Finding the biaxial strain in the (0001) plane at which BN (P6_3/mmc) reaches a target volume per atom

At which biaxial strain in the (0001) plane does the volume per atom of BN (P6_3/mmc) reach 8.486 Å³, within 0.030 Å³? This question is answered by calculations with LDA in Quantum ESPRESSO. Each run must use one of the following settings: -1.5, -0.75, 0, +0.75 and +1.5 %.

At -0.75 %, the calculation yields 8.616 Å³.

Because the current value is too high and stretching a crystal usually gives it more volume, the setting is moved accordingly. The run at -1.5 % gives 8.476 Å³. The target of 8.486 Å³ is reached at -1.5 %, with 8.476 Å³, after two runs in total.